The aim was to find the biaxial strain in the (0001) plane that brings the density of Nb2W3C2N3 (P-6m2) to 12.631 g/cm³, within 0.040 g/cm³. The calculations used PBE in Quantum ESPRESSO. Only the settings -2, -1, 0, +1 and +2 % can be computed.

At +2 %, the first calculation gave 12.047 g/cm³. So far the result is too low. It is known that stretching a crystal usually lowers its density. The search therefore moves to +1 %. There the value is 12.240 g/cm³.

A linear estimate from the last two runs places the target near -1.0 %. We used the nearest available setting, -1 %, and obtained 12.627 g/cm³. This lies within the tolerance of the target value. No further runs are needed.